Task: find the share of Fe replaced by Zn at which the maximum atomic spin moment of Fe7Co (Im-3m) reaches 2.406 μB, within 0.002 μB. Calculations with PBEsol in GPAW 26.7.0 answer this. The available settings are 0, 3.57, 7.14 and 14.29 %, and nothing in between can be run.

Run one: 7.14 %, giving 2.412 μB.

Above target. A second run at 3.57 % is needed to see the direction, and it gives 2.406 μB.

Close enough to 2.406 μB. The search stops after two runs.